Among 12 crystals of three elements, one is sought whose longitudinal speed of sound equals 6.240 km/s, to within 0.100 km/s. Candidates are calculated one after another with PET-OMat-S, using UPET. For all candidates, the mean atomic mass is available beforehand and appears in the table that follows.

\begin{tabular}{lr}
\hline
candidate & mean atomic mass (u) \\
\hline
AlIn4As5 (Cm) & 86.09 \\
Al2CuAg2 (R3m) & 66.65 \\
LiCo2O4 (Imma) & 26.97 \\
CoPdB2 (P2\_1/m) & 46.74 \\
TiAl3Ni4 (Im-3m) & 45.45 \\
LaPtBi (half-Heusler) & 180.99 \\
Cu2TeSe (P-6m2) & 83.42 \\
Ni3Cu3Si2 (Pmm2) & 52.86 \\
VWO5 (Pmm2) & 44.97 \\
Fe5NiTe6 (P-3m1) & 91.96 \\
VNi4Mo (Pmmm) & 63.61 \\
ZrHfNi6 (P-6m2) & 77.73 \\
\hline
\end{tabular}

The choice of candidates rests on earlier findings for crystals of three elements, according to which their mean atomic masses and longitudinal speeds of sound mostly vary in opposite directions.

The first calculation concerns AlIn4As5 and yields a longitudinal speed of sound of 4.180 km/s. This result is too low, so a crystal with a lower mean atomic mass is taken next: LiCo2O4, whose mean atomic mass is 26.97 u. It gives 6.440 km/s. A straight line through the last two results places the target at a mean atomic mass of about 32.20 u. Among the remaining candidates, VWO5 comes nearest, with 44.97 u, and gives 6.696 km/s. Against the expectation from the rule of thumb, VWO5 gives a value further from the target. The mean atomic mass is therefore not the sole factor, and the search proceeds. Since the value exceeds the target, the search turns to a crystal with a higher mean atomic mass, namely VNi4Mo (63.61 u). The result is 6.099 km/s. A linear estimate from the last two results puts the target near a mean atomic mass of 59.21 u. Of the candidates still available, Ni3Cu3Si2, at 52.86 u, is closest, and its calculation yields 5.639 km/s. The result for Ni3Cu3Si2 moved away from the target, contrary to the rule of thumb, which shows that the mean atomic mass does not determine the outcome alone. The search continues nonetheless. Since the value falls short of the target, the search turns to a crystal with a lower mean atomic mass, namely TiAl3Ni4 (45.45 u). The result is 6.265 km/s. This crystal is therefore the one sought, and the search concludes.